### Choosing among crystals of three elements to match a set band gap

Using vdW-DF-cx in Quantum ESPRESSO, we look through 9 crystals of three elements one by one for a band gap of 4.06 eV, within 0.20 eV. Structures were not relaxed in these runs but taken from a prior relaxation with PBEsol.

Below, each candidate is listed with its known mean atomic mass.

\begin{tabular}{lrr}
\hline
candidate & structure & mean atomic mass (u) \\
\hline
ZnCdTe2 & P-4m2 & 108.25 \\
ZrTi9Ge6 & Amm2 & 59.86 \\
Al3InPd2 & Fmm2 & 68.10 \\
MgPbS2 & Pmmn & 73.91 \\
AlAsO4 & P3\_121 & 27.65 \\
ZrHfO4 & P2\_1/c & 55.62 \\
Cd2PCl & P3m1 & 72.81 \\
TiSiO4 & F-43m & 23.32 \\
CdPbS2 & Pmmn & 95.93 \\
\hline
\end{tabular}

Among crystals of three elements, a higher mean atomic mass has mostly gone with a smaller band gap in earlier results. We use this to choose the next candidate. Starting with ZrTi9Ge6, the result is 0.00 eV. The result is too low. Choosing a lower mean atomic mass, we take TiSiO4, whose mean atomic mass is 23.32 u, and get 4.18 eV. This is the crystal we were looking for, so the search ends here.